The task was to find which of 13 films with (11-20) faces has a surface energy of 1.69 J/m², within 0.10 J/m². The surface energy was calculated for one candidate at a time with PBEsol in VASP.

Earlier calculations had given the following values of mean nearest-neighbour distance for the candidates.

```json
[
  {"candidate": "Al4C3(11-20)", "crystal structure": "R-3m", "film": "5.0 Å", "mean nearest-neighbour distance (Å)": 1.9537},
  {"candidate": "ZrTiN2(11-20)", "crystal structure": "R-3m", "film": "4.7 Å", "mean nearest-neighbour distance (Å)": 2.1015},
  {"candidate": "TiTaSi2(11-20)", "crystal structure": "R-3m", "film": "7.1 Å", "mean nearest-neighbour distance (Å)": 2.4912},
  {"candidate": "LaYS3(11-20)", "crystal structure": "P3m1", "film": "4.5 Å", "mean nearest-neighbour distance (Å)": 2.6243},
  {"candidate": "Hg2SeS(11-20)", "crystal structure": "P3m1", "film": "8.5 Å", "mean nearest-neighbour distance (Å)": 2.5156},
  {"candidate": "GaInAs2(11-20)", "crystal structure": "R3m", "film": "4.2 Å", "mean nearest-neighbour distance (Å)": 2.4548},
  {"candidate": "TiTaCN(11-20)", "crystal structure": "R3m", "film": "9.2 Å", "mean nearest-neighbour distance (Å)": 2.0852},
  {"candidate": "HfTiSi2(11-20)", "crystal structure": "R-3m", "film": "5.7 Å", "mean nearest-neighbour distance (Å)": 2.5096},
  {"candidate": "Mg2PCl(11-20)", "crystal structure": "P-6m2", "film": "13.4 Å", "mean nearest-neighbour distance (Å)": 2.5396},
  {"candidate": "Na4TlBrCl4(11-20)", "crystal structure": "R-3m", "film": "4.1 Å", "mean nearest-neighbour distance (Å)": 2.6791},
  {"candidate": "ZnSnTeC(11-20)", "crystal structure": "R3m", "film": "7.6 Å", "mean nearest-neighbour distance (Å)": 2.1714},
  {"candidate": "PtRh(11-20)", "crystal structure": "R-3m", "film": "9.5 Å", "mean nearest-neighbour distance (Å)": 2.6387},
  {"candidate": "CoRh(11-20)", "crystal structure": "WC type", "film": "7.8 Å", "mean nearest-neighbour distance (Å)": 2.4508}
]
```

The choice was guided by earlier results for films with (11-20) faces, among which a larger mean nearest-neighbour distance mostly went with a lower surface energy.

1. Run one was done for ZrTiN2(11-20) and gave 2.96 J/m².
2. Since the value exceeded the target, CoRh(11-20) was chosen for its larger mean nearest-neighbour distance of 2.4508 Å. The result was 2.75 J/m².
3. With the result too high, the search moved to a larger mean nearest-neighbour distance: Na4TlBrCl4(11-20) (2.6791 Å), which gave 0.22 J/m².
4. A straight-line estimate through the two latest results pointed to a mean nearest-neighbour distance near 2.5465 Å. Among the candidates left, Mg2PCl(11-20) (2.5396 Å) was closest. Its result was 0.32 J/m².
5. Too low. The next candidate, GaInAs2(11-20), had a smaller mean nearest-neighbour distance (2.4548 Å) and gave 0.47 J/m².

The search was closed after five runs with no crystal found. The guiding rule and the results placed the required mean nearest-neighbour distance between 2.4508 Å and 2.4548 Å. No remaining candidate had a mean nearest-neighbour distance in that interval. The nearest value recorded was 2.75 J/m², for CoRh(11-20).